The task is to pick, from 9 crystals that contain aluminium, the one whose longitudinal speed of sound is 7.65 km/s within 0.09 km/s. We work through the candidates one by one, using MACE-MPA-0 in MACE 0.3.16. The following table collects the volume per atom of each candidate from earlier calculations.

```
candidate,volume per atom (Å³)
Al4SbAs2P (Pmm2),24.0
Al3Ga2Sb4As (Imm2),28.5
LaYAl2O6 (P-3m1),12.9
Al2GaCo3 (P4/mmm),11.7
AlPtRu (Cmcm),14.3
Al5Ni2Cu2Ir (Cm),14.0
Al3AsP2 (Imm2),21.5
LuAlGa2O6 (Cm),11.7
ZrAl5C6 (C2/m),10.6
```

When we look at earlier results for crystals that contain aluminium, a larger volume per atom tends to go with a lower longitudinal speed of sound. That gives us a sensible way to choose.

1. Our first calculation is for Al3Ga2Sb4As, with a result of 4.41 km/s.
2. We are below the target, so we go to Al2GaCo3, whose volume per atom of 11.7 Å³ is smaller. This gives 6.75 km/s.
3. Too low. The next candidate should have a smaller volume per atom, so we take ZrAl5C6, at 10.6 Å³, and get 7.68 km/s.

We are now close enough to the target of 7.65 km/s, and this crystal is the one we wanted.